**Setting the transverse strain of ScPO4 (I4_1/amd) by varying the strain along [110] under uniaxial stress**

We determine the strain along [110] under uniaxial stress at which ScPO4 (I4_1/amd) has a transverse strain of 0.50 %. The tolerance is 0.05 %. Calculations use PBEsol as implemented in VASP. Calculations are available only at -1.5, -0.75, +0.75 and +1.5 %.

The initial setting is −0.75 %. It yields 0.27 %. The current result is too low. It is known that a crystal that is stretched in one direction usually shrinks across it. This points to −1.5 %, which yields 0.53 %. With this result inside the tolerance, the search stops.